Which of 14 crystals that contain gallium reaches an effective electron mass of 0.15 mₑ, within 0.02 mₑ? Candidates are calculated one after another with rev-vdW-DF2 in Quantum ESPRESSO.

For each candidate, the band gap is available from earlier calculations. The values are as follows.

| candidate | structure | band gap (eV) |
|---|---|---|
| Ga4TeSe2S | Cm | 0.45 |
| Mg2Ga2Te2S3 | P-3m1 | 1.07 |
| AlGaB2N4 | Pmm2 | 2.50 |
| Al2GaBN4 | P3m1 | 1.56 |
| AlGa2BN4 | P3m1 | 2.46 |
| GaInSe2 | P3m1 | 0.30 |
| Ga2B2AsN3 | Pmm2 | 1.20 |
| GaBAsN | Amm2 | 1.45 |
| Ga2B2AsN3 | P-6m2 | 0.71 |
| Ga2PF | R3m | 0.82 |
| Ga2InN3 | P6_3/mcm | 0.65 |
| AlGa2BN4 | P-6m2 | 1.48 |
| Ga2SeS | P-6m2 | 0.91 |
| Ga2PBr | R3m | 1.26 |

In earlier results for crystals that contain gallium, the band gap and the effective electron mass mostly rise together. A candidate with a larger band gap is therefore expected to have a larger effective electron mass.

1. First run: Ga2PF, giving 0.08 mₑ.
2. The result is below target. Next is Mg2Ga2Te2S3, with a larger band gap of 1.07 eV, giving 0.28 mₑ.
3. Estimating linearly, the target corresponds to a band gap of about 0.91 eV. Ga2SeS, at 0.91 eV, is run next and gives 0.15 mₑ.

With this result inside the tolerance, this crystal is the answer. The search ends.